Calculations with EAM in LAMMPS are used to find at which biaxial strain in the (111) plane the density of Fe5Mo3 (Im-3m) equals 8.82 g/cm³, within 0.02 g/cm³. Calculations are available only at 0, +1.2, +2.4 and +3.6 %.

The search begins at 0 %, which gives 8.97 g/cm³. The value found up to this point is too high. Stretching a crystal usually lowers its density, so the search moves to +1.2 %, where the result is 8.83 g/cm³. The result is within the tolerance, and with that the search is complete after two runs.